The question for this entry: which of 10 crystals that contain selenium has an effective hole mass of 0.54 mₑ, within 0.01 mₑ? We calculate the effective hole mass with r2SCAN+rVV10 in the unnamed code, one candidate at a time.

Before starting, it helps to have the minimum direct gap of each candidate at hand. These values come from earlier calculations:

```
candidate         minimum direct gap (eV)
GaInSe2 (P6_3mc)                     0.92
Ge2SeS (Pmn2_1)                      1.26
Cu4SeO (P-43m)                       1.39
Cd5TeSe3S (Imm2)                     0.90
PtSnSe2S2 (C2/m)                     1.19
Hf2SeS3 (P3m1)                       1.71
Ge2Sn2Se3S (Pm)                      1.18
Al4Se3S (P3m1)                       2.72
PtSn2Se3S3 (Cm)                      1.45
ZrPtSe4 (P2/m)                       0.81
```

For crystals that contain selenium, earlier results show an effective hole mass that is mostly larger where the minimum direct gap is larger. We let this guide which candidate to try. We begin with Cd5TeSe3S and obtain 0.26 mₑ. That is too low, so next we take a crystal with a larger minimum direct gap: Hf2SeS3, whose minimum direct gap is 1.71 eV. It gives 0.32 mₑ. To bring the value up we choose a larger minimum direct gap: Al4Se3S has 2.72 eV and gives 0.54 mₑ. This is close enough to the target of 0.54 mₑ, and the search ends with this crystal after three runs.